Finding the share of Sb replaced by As that gives GaAlSb2 (Cm) a chosen volume per atom

I tried to determine the share of Sb replaced by As at which GaAlSb2 (Cm) reaches a volume per atom of 22.88 Å³, allowing a deviation of 0.30 Å³. All runs were done with PET-OMAD-S in UPET 0.3.1. Only 0, 25, 50, 75 and 100 % could be used as settings in my runs.

At 75 %, where I began, the value came out as 24.21 Å³.
The value was above the target, but with only one run I did not know in which direction to change the setting. I therefore tried 25 % next and got 27.19 Å³.
The straight line through the two most recent points meets the target at about 97 %, so I chose 100 % as the nearest possible setting. This gave 22.83 Å³.
Because this result is within the tolerance of the target, I did not need any further runs.